### Tuning the band gap of Cd3HgTe4 (Cm) by thickness of a film with (010) faces

The question is at which thickness of a film with (010) faces the band gap of Cd3HgTe4 (Cm) reaches 1.21 eV, within 0.04 eV. It is answered by calculations with PBEsol in GPAW 26.7.0. At settings other than 4.6, 6.9, 9.2 and 11.5 Å, no runs could be done.

The search begins at 6.9 Å, where the result is 1.63 eV. This value is too high. Since a single run does not indicate in which direction to proceed, a second run is made at 9.2 Å. It gives 1.40 eV. The last step went in the right direction but not far enough. The next run is at 11.5 Å, further along, and gives 1.21 eV. The result therefore agrees with the target of 1.21 eV within the tolerance, and no further run is needed.